To find out at which biaxial strain in the (0001) plane the density of MoB2 (R-3m) equals 7.217 g/cm³ to within 0.008 g/cm³, a series of PBEsol calculations was run in VASP. Only the settings 0, +0.5, +1 and +1.5 % were available for the runs.

At +1 %, the first calculation gives 7.106 g/cm³. It is known that stretching a crystal usually lowers its density. As the current value was too low, this pointed towards +0.5 %, and that run returned 7.159 g/cm³. A linear estimate from the last two runs puts the target near -0.05 %, so I chose the nearest available setting, 0 %, where the result is 7.213 g/cm³. That is within the tolerance, so this run concluded the search.